We want to find the thickness of a film with (11-20) faces at which ZnCdO2 (P3m1) has an electron affinity of 4.48 eV, to within 0.02 eV. The calculations are done with r2SCAN in VASP. Keep in mind that calculations are possible at 5.1, 6.8, 8.4 and 10.1 Å and at no other settings.

At 6.8 Å, the first calculation gives 4.69 eV.

The result lies above the target. Since one run gives no direction, we probe at 5.1 Å and get 4.47 eV. With this, the target of 4.48 eV is met within the tolerance, and the search stops.